At what biaxial strain in the (001) plane does the in-plane stress of Cu2PdSn (P2_1/m) come to 1.666 GPa, within 0.200 GPa? Calculations with PBEsol in VASP 6.6.1 answer this. The available settings are limited to -1, -0.5, +0.5 and +1 %.

Our first try is at -1 %, which gives -1.722 GPa. Our current value is too low, and more stretching needs more tensile stress. The search therefore moves to +0.5 %, which gives 0.873 GPa. A straight line through the last two runs reaches the target at about +0.96 %. The nearest setting available is +1 %, which gives 1.757 GPa. This lies within the tolerance around the target of 1.666 GPa, and the search stops after three runs.